### Finding the biaxial strain in the (100) plane at which Zn2SeS (P-4m2) reaches a target density

For Zn2SeS (P-4m2), we look for the biaxial strain in the (100) plane that brings the density to 4.831 g/cm³, within 0.010 g/cm³. The runs are done with PBEsol in VASP. Runs can only be done at -1.5, 0, +1.5 and +3 %. Nothing in between is available.

The search begins at +1.5 %, with a result of 4.741 g/cm³. We know that stretching a crystal usually lowers its density. With the value so far too low, the next setting to try is −1.5 %. It gives 4.920 g/cm³. The linear estimate from the last two runs puts the target near 0.0 %. We run at 0 %, the closest setting, and obtain 4.831 g/cm³. This lies within the tolerance, and the search ends.